The question here is which of 10 crystals that contain gallium has a formation energy of -0.176 eV/atom, to within 0.040 eV/atom. I calculated the formation energy of the candidates one after another with PBEsol+D3(BJ), using VASP.

The following table gives the previously calculated mean nearest-neighbour distance for each candidate.

<table>
<tr><th>candidate</th><th>mean nearest-neighbour distance (Å)</th></tr>
<tr><td>GaInSbN (Pmm2)</td><td>2.191</td></tr>
<tr><td>GaAlSb2 (Pmn2_1)</td><td>2.623</td></tr>
<tr><td>AlGa2As3 (P6_3mc)</td><td>2.429</td></tr>
<tr><td>GaAlN2 (Pmn2_1)</td><td>1.892</td></tr>
<tr><td>AlGa2P3 (P6_3mc)</td><td>2.337</td></tr>
<tr><td>GaBP2 (P-4m2)</td><td>2.086</td></tr>
<tr><td>Ga4SbAs3 (P-43m)</td><td>2.463</td></tr>
<tr><td>Ga2In2SbAs3 (Pm)</td><td>2.502</td></tr>
<tr><td>AlGa2N3 (P6_3mc)</td><td>1.908</td></tr>
<tr><td>GaInSbP (Pmm2)</td><td>2.491</td></tr>
</table>

For crystals that contain gallium, previous results indicate that the formation energy is mostly higher when the mean nearest-neighbour distance is larger. This guided my selection. I began with GaInSbN and found a formation energy of 0.053 eV/atom. The result lies above the target, which calls for a smaller mean nearest-neighbour distance. I took GaBP2, at 2.086 Å, and its calculation gave -0.196 eV/atom. This agrees with -0.176 eV/atom within the tolerance, so no further candidates needed to be examined.